### Tuning the minimum direct gap of CuBr (zinc blende) by pressure

Here we look for the pressure at which the minimum direct gap of CuBr (zinc blende) equals 1.04 eV, within 0.01 eV, based on PBE+D3 calculations in SIESTA. Runs are available only at the following settings: 0, 0.5, 1, 1.5 and 2 GPa.

The first calculation is done at 0 GPa and comes out at 0.98 eV. The search started at one end of the range of settings. That first value was too low, so the search has to head the other way. Trying 0.5 GPa gives 1.00 eV. A linear estimate from the last two runs points to about 1.50 GPa. The run is made at 1.5 GPa, the nearest available setting, and yields 1.04 eV. This result is close enough to the target of 1.04 eV, and the search stops after three runs.